Using MACE-MPA-0 in MACE, we search for the thickness of a film with (100) faces at which the mean nearest-neighbour distance of VO2 (P4_2/mnm) lies within 0.0010 Å of 1.8631 Å. Only the settings 4.6, 6.9, 9.2 and 11.5 Å are open to calculation, so the search proceeds over this list alone.

A first calculation at 6.9 Å yields 1.8596 Å. The result falls short of the target. To learn which way to go, we add a run at 11.5 Å, which yields 1.8738 Å.

The results at 6.9 Å and 11.5 Å bracket the target, so we choose 9.2 Å between them. This gives 1.8626 Å. The result lies within the tolerance, and the search for 1.8631 Å is complete after three runs.